Here is how I searched 8 crystals that contain selenium for a band gap of 2.58 eV, within 0.06 eV. The runs used mBJ in VASP 6.6.1, one candidate at a time. Before these runs, the structures were relaxed with a different method, PBEsol.

The table lists the mean atomic mass of each candidate. These values were known beforehand.

| candidate | mean atomic mass (u) |
|---|---|
| ZrSe2 (P4_2/nmc) | 83.06 |
| Cd3TeSeS (P3m1) | 95.98 |
| SnSe (rock salt) | 98.84 |
| Pb4TeSe3 (Pm-3m) | 149.16 |
| ZnCd3Se2S2 (Pm) | 78.08 |
| Cd3Hg2Se5 (I-4m2) | 113.33 |
| Na2Sb2TeSe3 (Pm) | 81.75 |
| GeSnSeS3 (P1) | 61.08 |

Among crystals that contain selenium, a higher mean atomic mass mostly goes with a smaller band gap. That guides the choice here.

I started with Cd3Hg2Se5, which gave 1.10 eV. That is too low, so I picked a crystal with a lower mean atomic mass: GeSnSeS3, at 61.08 u. It gave 2.55 eV. This one fits, so I stopped here.